At which biaxial strain in its plane does the electron affinity of ZrHf2Se6 (single layer) reach 5.08 eV, within 0.01 eV? Calculations with PBE in GPAW 26.7.0 answer this. The crystal structures were relaxed beforehand with another method, PBEsol. Only the values -1.5, 0, +1.5 and +3 % can be sampled in the calculations.

A first run at 0 % yields 5.04 eV. This is too low. One run does not show which way to go, so a second run is made at +3 %. It gives 4.97 eV. A linear estimate from the last two runs puts the target near −1.7 %. The closest setting is −1.5 %. It gives 5.08 eV. This meets the target of 5.08 eV within the tolerance. The search ends.